To find which of 16 crystals of space group P-3m1 reaches a minimum optical phonon frequency of 47.6 cm⁻¹ within 4.0 cm⁻¹, the candidates are calculated one by one with PET-OMat-S in UPET. Values of the bulk modulus, known from earlier calculations, are collected below for all candidates.

```
candidate    bulk modulus (GPa)
Co2IrSi6                  142.0
TiCrSb2                    77.1
CoNi3Si2                  211.6
LuScAl2O6                 187.9
Fe2Co3Ge                  167.9
Sc5RuN6                   208.4
ScTiAl2O6                 195.0
Ge3C                       68.5
Na4PdPtC4                  48.7
Co3B                      195.7
Ni2HgSe3                   43.0
Al2Co                     115.9
In3CuAu2Sn6                30.8
CoCu2Au3Sn6                78.8
Zr4NbCrN6                 241.7
ZrSi2N3                   221.9
```

Among crystals of space group P-3m1, a higher bulk modulus has mostly gone with a higher minimum optical phonon frequency in earlier results, and the choice of candidates follows this.

1. First, TiCrSb2 is calculated, giving a minimum optical phonon frequency of 130.7 cm⁻¹.
2. Next comes In3CuAu2Sn6, chosen for its lower bulk modulus of 30.8 GPa because the last result was too high, and it yields 21.0 cm⁻¹.
3. From a straight line through the last two points, a bulk modulus of about 42.0 GPa should meet the target. The nearest candidate left is Ni2HgSe3, at 43.0 GPa, giving 49.9 cm⁻¹.

With this result inside the tolerance, the search among crystals ends after three runs.